A crystal with a specified effective electron mass from among crystals of space group Pm

We sought which of 10 crystals of space group Pm has an effective electron mass of 0.502 mₑ, within 0.010 mₑ, calculating the effective electron mass one candidate at a time with PBE in the unnamed plane-wave code. From earlier calculations, the band gap is available for all candidates. These values are listed below.

```json
[
  {"candidate": "HfSi4GeN8", "band gap (eV)": 2.7},
  {"candidate": "Zn8TeSe3S4", "band gap (eV)": 0.7},
  {"candidate": "CsRbP2H4O8", "band gap (eV)": 5.0},
  {"candidate": "BaZnSeO", "band gap (eV)": 1.0},
  {"candidate": "Mg2ZnCdS4", "band gap (eV)": 2.2},
  {"candidate": "Hf3GeSn2N8", "band gap (eV)": 1.1},
  {"candidate": "ZrHf2N4", "band gap (eV)": 2.2},
  {"candidate": "Si2GeSnO8", "band gap (eV)": 2.0},
  {"candidate": "Mg2ZnCdTe4", "band gap (eV)": 1.4},
  {"candidate": "Mg2ZnCdSe4", "band gap (eV)": 1.5}
]
```

Since earlier results for crystals of space group Pm show that a larger band gap mostly goes with a larger effective electron mass, the candidates are chosen with this in mind.

We began with Mg2ZnCdS4, whose effective electron mass comes out as 0.220 mₑ. Being too low, this led us to a candidate with a larger band gap, namely HfSi4GeN8 (2.7 eV), for which the calculation gives 0.505 mₑ. This matches the target of 0.502 mₑ within the tolerance, so this crystal is the one in question.